The task is to find, among 12 films that contain sulfur, a crystal with an ionisation energy of 6.191 eV, to within 0.060 eV. Each candidate is calculated separately with r2SCAN in the unnamed plane-wave code. Before these calculations, each structure had been relaxed with PBE. The band gap of each candidate has been calculated before. These results are collected below.

```
candidate             crystal structure    film  band gap (eV)
Pb4SeS3(11-20)                     R-3m  10.7 Å          0.426
Cd6TeSe2S3(10-10)                  P31m  13.0 Å          1.672
Mg2Zn3SnSe3S3(10-10)               P31m  18.1 Å          1.649
Cd4SeS3(11-20)                     P3m1  10.6 Å          1.958
Li3PSe2S2(100)                  P-42_1m  12.3 Å          2.247
RbLuSO(11-20)                       R3m   3.7 Å          3.342
Pb4TeSeS2(11-20)                    R3m  11.0 Å          0.997
NaNdS2(11-20)                      R-3m   4.1 Å          1.645
PdSeS(100)                       Pca2_1   5.8 Å          0.874
ZnCd3Se2S2(010)                      Cm  10.4 Å          1.871
CuAsS(100)                         Pnma   5.7 Å          0.335
Sn4PbTe2S3(11-20)                   R3m   8.6 Å          1.137
```

A trend from earlier results guides the choice. Among films that contain sulfur, those whose band gap is larger mostly have an ionisation energy that is higher.

We start the search with ZnCd3Se2S2(010) and obtain 6.065 eV. The result falls short of the target. So we look for a larger band gap and take Li3PSe2S2(100), with 2.247 eV. Its result is 6.208 eV. This is within the tolerance of the target, so this crystal is the one we were looking for.